### Mean nearest-neighbour distance of Al4CoRh2Ru (P4mm) as a function of biaxial strain in the (001) plane

The question is at which biaxial strain in the (001) plane the mean nearest-neighbour distance of Al4CoRh2Ru (P4mm) reaches 2.5104 Å, within 0.0010 Å. I answered it with PBEsol calculations in GPAW. The settings available to me are -2.25, -1.5, -0.75 and 0 %, and nothing in between.

Starting at 0 %, I got 2.5339 Å. Right now the value is too high. Since stretching a crystal usually moves its atoms apart, I moved to −1.5 %. The value there is 2.5179 Å. A linear estimate through the last two runs points to about −2.20 %. −2.25 % is the nearest setting available, and it gives 2.5105 Å. That is within the tolerance, so the search stops here.

The table below lists every run in the order it was done.

| strain (%) | mean nearest-neighbour distance (Å) |
|---|---|
| 0 | 2.5339 |
| −1.5 | 2.5179 |
| −2.25 | 2.5105 |